Finding the pressure that gives KLiTe (P4/nmm) a wanted volume per atom

Question: what pressure gives KLiTe (P4/nmm) a volume per atom of 28.009 Å³, within 0.200 Å³? Runs at several settings with vdW-DF-C09 in SIESTA 5.4.2 answer it. Only the following settings can be run: 0, 1, 2 and 4 GPa.

The first run, at 0 GPa, gives 29.235 Å³. The value so far is too high. Since pressure lowers the volume per atom, the next setting should lie on the side that corrects this, so the next run uses 2 GPa. It gives 27.033 Å³. The linear estimate from the last two runs is about 1.1 GPa. The nearest setting that can be used is 1 GPa. It gives 28.023 Å³. That is close enough to the target 28.009 Å³, and the search ends after three runs.